Adjustment of biaxial strain in the (001) plane to reach the required mean nearest-neighbour distance of RuO2 (rutile)

The objective was a mean nearest-neighbour distance of 1.925 Å (tolerance 0.002 Å) for RuO2 (rutile), adjusted through the biaxial strain in the (001) plane. Runs were done in UPET with PET-OMAD-S. The available runs covered -1, 0, +1 and +2 %, and nothing in between or beyond.

A first calculation at 0 % returned 1.940 Å. Because stretching a crystal usually moves its atoms apart, and because the value so far was too high, the search continued with −1 %. This run gave 1.925 Å. The search ended at −1 %, where 1.925 Å met the target. It required two runs in all.